I want to find which of 11 crystals of space group Pm that contain phosphorus has a density of 5.505 g/cm³, within 0.090 g/cm³. I calculate the density for one candidate at a time with PBEsol in SIESTA. Known beforehand for all candidates: the mean atomic mass, as follows.

| candidate | mean atomic mass (u) |
|---|---|
| GaIn5SbAs4P | 91.4 |
| Al5InP4N2 | 33.5 |
| AlGa3As3P | 61.5 |
| Si5GeP8 | 32.9 |
| In5BSbAs4P | 86.4 |
| GaIn3P4 | 67.3 |
| GaAlP2 | 39.7 |
| AlGaIn5BP8 | 58.1 |
| Al2GaInP4 | 45.3 |
| In3P2N | 70.1 |
| Al3Ga4InP8 | 45.2 |

For crystals of space group Pm that contain phosphorus, earlier results suggest that when the mean atomic mass is higher, the density is mostly higher as well. That guides my next pick.

The first candidate is AlGa3As3P, and its density comes out as 4.551 g/cm³. Too low. I moved to In5BSbAs4P, whose mean atomic mass is higher (86.4 u), and got 5.443 g/cm³. This is within tolerance, so the search ends here after two runs.